Our target is an effective hole mass of 0.468 mₑ, within 0.020 mₑ, among 13 crystals that contain lithium. The effective hole mass is calculated one crystal at a time with rev-vdW-DF2 in CP2K. From earlier calculations we already know the band gap of each candidate:

<table>
<tr><th>candidate</th><th>band gap (eV)</th></tr>
<tr><td>LiGaSe2 (I-42d)</td><td>1.87</td></tr>
<tr><td>LiTeH (Pmc2_1)</td><td>1.89</td></tr>
<tr><td>LiBS2 (I-42d)</td><td>2.37</td></tr>
<tr><td>Rb3LiI4 (Pm-3m)</td><td>3.01</td></tr>
<tr><td>LiZnPSe4 (I-4)</td><td>1.35</td></tr>
<tr><td>LiGaS2 (I-42d)</td><td>2.75</td></tr>
<tr><td>BaLiSb (P-6m2)</td><td>0.61</td></tr>
<tr><td>Li2Ga2SeS3 (C2)</td><td>2.48</td></tr>
<tr><td>LiI (rock salt)</td><td>4.14</td></tr>
<tr><td>RbLiI2 (P4/mmm)</td><td>2.97</td></tr>
<tr><td>LiGaSeS (I2_12_12_1)</td><td>2.29</td></tr>
<tr><td>Li2Ga2Se3S (C2)</td><td>2.04</td></tr>
<tr><td>Li2SiO3 (Cmc2_1)</td><td>5.12</td></tr>
</table>

We can use a trend from earlier results. For crystals that contain lithium, the effective hole mass is mostly larger where the band gap is larger. Our first calculation, for Rb3LiI4, gives 0.906 mₑ. That is too high, so next we take a crystal with a smaller band gap: Li2Ga2Se3S, whose band gap is 2.04 eV. It gives 0.464 mₑ. So this is the crystal we wanted, and the search ends here.